## Target band gap for InAs (zinc blende): search over share of As replaced by P

This search targets a band gap of 0.308 eV, within 0.040 eV, for InAs (zinc blende), varying the share of As replaced by P. All runs use r2SCAN in the unnamed code. Runs can be performed at 25, 50, 75 and 100 %, and at no other setting.

The search starts at 100 %, with a result of 1.029 eV. The first run used the extreme setting at one end of the available range, and its value was already too high. Only settings on one side of it could therefore bring the value down, and the next run used 75 %, which gave 0.773 eV.

A straight line through the last two runs reaches the target at about 30 %. The nearest available setting is 25 %, which gives 0.304 eV. This meets the target within the tolerance. In total, three runs were needed.